Among 11 crystals that contain hafnium, a crystal with a longitudinal speed of sound of 5.558 km/s within 0.090 km/s is sought. The candidates are calculated one after another with MACE-MPA-0+D3(BJ) in MACE. The mean atomic mass is already known for each candidate and is listed in the following table.

```
candidate              mean atomic mass (u)
HfSi5N8 (R-3m)                        30.78
Sr3HfGeO7 (I4mm)                      52.16
HfMnIrGe (F-43m)                     124.57
HfGeO4 (Pc)                           52.52
ScHf2AlO7 (C2)                        49.17
Ba2ZrHf3Sn2O12 (Cm)                   66.54
Hf3TiO8 (P-43m)                       59.28
HfTeO4 (Cmmm)                         61.68
HfSi2SnO8 (P2)                        40.11
Hf4Ti2SiGeO16 (P-4m2)                 48.60
ZrHfSeO3 (Pmm2)                       66.11
```

In earlier results for crystals that contain hafnium, crystals with a higher mean atomic mass were mostly found to have a lower longitudinal speed of sound, and this was taken into account in choosing the next candidate. For ZrHfSeO3, the first crystal calculated, the longitudinal speed of sound comes out as 4.650 km/s. The result lies below the target. Accordingly, HfGeO4, whose mean atomic mass of 52.52 u is lower, is calculated next and gives 6.060 km/s. From a straight line through the last two points, the target is expected near a mean atomic mass of 57.36 u. Among those remaining, Hf3TiO8 (59.28 u) is nearest, and its calculation gives 5.530 km/s. The target of 5.558 km/s is reached within the tolerance, and the search was completed after three runs with this crystal.